### Finding a crystal with a target minimum direct gap among crystals that contain nitrogen

The task is to find which of 10 crystals that contain nitrogen has a minimum direct gap of 2.703 eV, within 0.100 eV. The minimum direct gap is calculated for one candidate at a time with LAK in VASP 6.6.1. The crystal structures were relaxed beforehand with PBEsol, a different method from the one used for these values.

Each candidate's mean atomic mass is known in advance. The values are:

```
candidate   structure  mean atomic mass (u)
Y2ScAlN4          R3m                 38.22
AlGa2In3N6         Cm                 49.58
NaLiAsPN4         I-4                 23.98
Ga2InBN4           Cm                 40.14
AlGaPN           Pmm2                 35.42
YAl5N6           P2/m                 25.65
GaSb2N3            Cm                 59.21
ScGaN2           R-3m                 35.67
ScInN2       I4_1/amd                 46.95
Al3As2N          Imm2                 40.80
```

Earlier results for crystals that contain nitrogen show that those with a higher mean atomic mass mostly have a smaller minimum direct gap. This guides which candidate to try next.

We start with NaLiAsPN4, which gives 5.250 eV.

The result is above the target. We move to a crystal with a higher mean atomic mass, Al3As2N at 40.80 u, and obtain 0.566 eV.

Drawing a straight line through the last two results, we expect the target near a mean atomic mass of 33.13 u. The closest remaining candidate is AlGaPN at 35.42 u, which gives 0.410 eV.

The result for AlGaPN moved away from the target, against the rule of thumb, so the mean atomic mass is not all that counts. The search goes on. Since the value is too low, we pick YAl5N6, whose mean atomic mass is lower at 25.65 u. The calculation gives 2.672 eV.

Its result is within the tolerance, so the search stops here with this crystal as the answer.